The task is to find which of 13 arsenic-doped crystals comes to a gap between filled and empty levels of 0.381 eV, allowing 0.050 eV. The candidates are calculated with r2SCAN in the unnamed code, one at a time.

From previous calculations, the change in volume per atom is known for all of the candidates. These values are collected in the table.

| candidate | crystal structure | defect | change in volume (%) |
|---|---|---|---|
| ZnGaNO | Pca2_1 | As-doped, cell of 32 atoms | 4.652 |
| Ga2Te3 | I4_1md | As-doped, cell of 30 atoms | -0.514 |
| Mg2Cd3Se5 | I-4m2 | As-doped, cell of 50 atoms | -0.015 |
| SrSi2 | P4_332 | As-doped, cell of 24 atoms | 1.052 |
| YN | rock salt | As-doped, cell of 54 atoms | 2.419 |
| GaN | zinc blende | As-doped, cell of 32 atoms | 2.193 |
| Cd2SeS | P-4m2 | As-doped, cell of 32 atoms | 0.635 |
| KPH2O4 | Fdd2 | As-doped, cell of 32 atoms | 2.036 |
| Si2Ge3Sn | I-4m2 | As-doped, +1% biaxial strain in the (001) plane, cell of 30 atoms | 0.004 |
| NbAu3Te4 | P-43m | As-doped, cell of 32 atoms | -0.733 |
| BaZrO3 | cubic perovskite | As-doped, cell of 40 atoms | 3.558 |
| Si9Ge5 | R3m | As-doped, cell of 42 atoms | 0.019 |
| ScIn3S6 | R3 | As-doped, cell of 30 atoms | 1.306 |

Earlier results for arsenic-doped crystals show that those with a larger change in volume per atom mostly also have a larger gap between filled and empty levels. This was used to guide the choice of candidates.

1. For the first candidate, As-doped BaZrO3, the calculated gap between filled and empty levels is 0.533 eV.
2. The result lies above the target, so As-doped YN is tried next, as its change in volume per atom is smaller (2.419 %). It gives 0.389 eV.

This matches the target of 0.381 eV within the tolerance, so the search among the crystals ends here.